We seek the biaxial strain in the (001) plane at which CdTe (zinc blende) has a volume per atom of 34.4 Å³, to within 0.1 Å³. The answer comes from r2SCAN calculations run in GPAW 26.7.0. Calculations are available only at -2.4, -1.2, 0, +1.2 and +2.4 %.

The initial run is made at +2.4 % and gives 35.5 Å³. The value so far is too high. It is known that stretching a crystal usually gives it more volume. The next run therefore uses 0 %, which gives 35.0 Å³. A straight line through the last two runs reaches the target at about -2.9 %. The nearest available setting is -2.4 %, which gives 34.4 Å³. With 34.4 Å³ at -2.4 %, the target is met. The search ended after three runs.